Here the question is which of 10 crystals of space group I4_1md reaches a volume per atom of 15.94 Å³ within 0.50 Å³, answered by calculating one candidate at a time with PBE in VASP 6.6.1.

Each candidate's mean atomic mass, known before the search, is shown below.

| candidate | mean atomic mass (u) |
|---|---|
| BN | 12 |
| PrScO | 67 |
| NbAs | 84 |
| NbP | 62 |
| ZnO | 41 |
| PbS | 120 |
| WSi2 | 80 |
| PbSe | 143 |
| CaO | 28 |
| TaAs | 128 |

Among crystals of space group I4_1md, a higher mean atomic mass has mostly gone with a larger volume per atom in earlier results, and the choice of candidates follows this trend.

The first candidate is WSi2, with a calculated volume per atom of 16.50 Å³.

Too high. A crystal with a lower mean atomic mass is chosen, PrScO (67 u), and gives 19.87 Å³.

The result for PrScO moved away from the target, contrary to the rule of thumb, so the mean atomic mass is evidently not all that counts. As the value is above the target, CaO is chosen next for its lower mean atomic mass of 28 u, and it gives 14.12 Å³.

The linear estimate based on the last two results is a mean atomic mass of about 40 u. Of the candidates not yet calculated, ZnO (41 u) lies nearest and yields 15.52 Å³.

This matches 15.94 Å³ within the tolerance, and the search ends with this crystal.